The task is to bring the volume per atom of Sn2Se3S (P3m1) to 24.5 Å³, within 0.1 Å³, by changing the biaxial strain in the (0001) plane. Each run is a PBE+D3(BJ) calculation in the unnamed code. The choice is limited to -1, 0, +1 and +2 %. A run at a setting in between is not possible.

We start at 0 %. The result is 24.8 Å³. So far the result is too high. Because stretching a crystal usually gives it more volume, the next setting is -1 %. It gives 24.5 Å³. That is within the tolerance, so the search stops here.